I wanted to find, among 11 crystals of space group Imm2, one with an estimated Vickers hardness of 23.97 GPa give or take 0.20 GPa. Each candidate was calculated in turn with PBEsol in VASP.

The table below lists the mean nearest-neighbour distance of every candidate, as known from earlier calculations.

```
candidate    mean nearest-neighbour distance (Å)
Al4InAs2P3                                 2.414
Si4SnC5                                    1.905
AlIn2SbP2                                  2.528
AlGaInP3                                   2.397
Al3Ga2As3P2                                2.413
Ga3Sb2As                                   2.521
Al3Sb2As                                   2.536
In3Sb2As                                   2.703
In2BSbAs2                                  2.306
Al2InP2N                                   2.097
AlGa2P2N                                   2.159
```

Among crystals of space group Imm2, a larger mean nearest-neighbour distance has mostly gone with a lower estimated Vickers hardness in earlier results. I relied on that when picking candidates. For Ga3Sb2As, my first candidate, the estimated Vickers hardness is 5.07 GPa. That is too low. The next candidate has a smaller mean nearest-neighbour distance. It is Si4SnC5, at 1.905 Å, and it gives 23.93 GPa. That matches 23.97 GPa, so this is the crystal I was after, found in two runs.